This search looks for the thickness of a hydrogen-capped film with (111) faces that gives C (diamond) a band gap of 3.112 eV, within 0.010 eV. All runs use PBEsol in FLEUR. The available settings are 4.1, 8.2, 12.3 and 16.4 Å, and no others can be run.

At 12.3 Å, the first calculation gives 2.889 eV. The value is too low, but one run does not show the direction. We try 4.1 Å next and get 3.106 eV. This falls inside the tolerance, so the search is finished.